The task is to find the biaxial strain in the (110) plane that brings the band gap of InAgI2 (I4/mcm) to 1.20 eV within 0.01 eV. I use HSE06@PBE in GPAW 26.7.0 for each run. All structures were first relaxed with r2SCAN, and I used them as they were. Only the following settings can be computed: -1, 0, +1 and +2 %.

A first run at 0 % yields 1.27 eV.

The value is above the target. To learn which direction lowers it, I run a second point at -1 % and get 1.20 eV. With this I have met the target of 1.20 eV after two runs.